The aim of this search is the biaxial strain in the (001) plane that brings the in-plane stress of Al2NiCu (P2/m) to 2.623 GPa within 0.300 GPa. All runs use PET-OMat-S in UPET. I have set up calculations at -1, -0.5, +0.5 and +1 % only. Settings between these values are not possible.

My first calculation was at -0.5 %. The result is -1.304 GPa. The value so far was too low. Since more stretching needs more tensile stress, I moved to +0.5 %, on the side this points to, and obtained 1.254 GPa.

The linear estimate from the last two runs is about +1.04 %. At +1 %, the nearest setting I can use, the result is 2.425 GPa. Since this is within the tolerance, no further runs were needed.

Below is the full list of my runs up to this point, given in the order I ran them.

| strain (%) | in-plane stress (GPa) |
|---|---|
| -0.5 | -1.304 |
| 0.5 | 1.254 |
| 1 | 2.425 |